So for C (diamond), we're looking for the biaxial strain in the (111) plane where the density comes out at 3.407 g/cm³, within 0.020 g/cm³. The runs are AM05, done in SIESTA. Runs are possible at -2.4, -1.2, 0, +1.2 and +2.4 %. That's the full list.

The first run is at 0 %, and it gives 3.490 g/cm³.

The last value was too high. We know stretching a crystal usually lowers its density. That tells us the side to search. +1.2 % is next, and it gives 3.412 g/cm³.

Close enough to 3.407 g/cm³. We can stop.